This section describes a search among 8 crystals that contain platinum for a volume per atom of 15.13 Å³, within a tolerance of 0.20 Å³. Each candidate was calculated in turn with SevenNet-l3i5 as implemented in SevenNet. The following table gives the known mean atomic mass of each candidate.

| candidate | mean atomic mass (u) |
|---|---|
| InPt5Si (P4/mmm) | 159.76 |
| Cu2Pt (I4/mmm) | 107.39 |
| Mg2Pt3O8 (R-3m) | 58.60 |
| CaPt5 (P6/mmm) | 169.25 |
| LiGa2Pt (Heusler) | 85.37 |
| Cu6PtRh (P-6m2) | 84.91 |
| CoPtIr2Si4 (Pm) | 93.85 |
| CuPtGe2 (Pnnm) | 100.97 |

In earlier results for crystals that contain platinum, the mean atomic mass and the volume per atom mostly rise together, so that a higher mean atomic mass goes with a larger volume per atom. We use this to pick candidates.

A first calculation for CaPt5 gives 18.62 Å³.

Too high a value calls for a lower mean atomic mass. The next candidate is Cu2Pt, at 107.39 u, and it gives 13.23 Å³.

This is below the target, so we turned to InPt5Si, whose mean atomic mass of 159.76 u is higher. Its result is 16.33 Å³.

The search did not yield a suitable crystal for the target of 15.13 Å³. Based on the values obtained and the rule used to choose candidates, such a crystal should have a mean atomic mass between 107.39 u and 159.76 u. There is no untried candidate in this range. The nearest value was that of InPt5Si, 16.33 Å³.